The aim is a crystal among 11 crystals of three elements whose band gap is 2.0 eV, within 0.2 eV. The band gap is obtained with GLLB-SC in GPAW for one candidate after another. Structures used here come from an earlier relaxation with r2SCAN. For each candidate, the mean atomic mass is known in advance:

\begin{tabular}{lrr}
\hline
candidate & structure & mean atomic mass (u) \\
\hline
Cd5Se4S & R3m & 91.00 \\
Al2BN3 & P6\_3mc & 17.80 \\
BPO4 & I-4 & 17.63 \\
Ba2HfS4 & I4/mmm & 83.06 \\
PbTiO3 & cubic perovskite & 60.61 \\
BaCd2P2 & P-3m1 & 84.82 \\
InAlSb2 & I-42d & 96.33 \\
Ag3SnP7 & P2\_1/m & 59.92 \\
SiGe5N8 & R-3m & 35.95 \\
ZrHfSe4 & P2\_1/m & 97.60 \\
Rb4SiO4 & P-1 & 48.22 \\
\hline
\end{tabular}

Earlier data on crystals of three elements show that the band gap is mostly smaller where the mean atomic mass is higher. This holds for crystals of three elements and directs the search.

The first candidate is BaCd2P2, with a band gap of 1.4 eV. With the value too low, the next candidate is PbTiO3, with a lower mean atomic mass (60.61 u). It yields 3.1 eV. A linear estimate from the last two results gives a mean atomic mass of about 76.28 u. Of the remaining candidates, Ba2HfS4 (83.06 u) is closest. It yields 2.1 eV. The crystal matches the target of 2.0 eV. The search ends after three runs.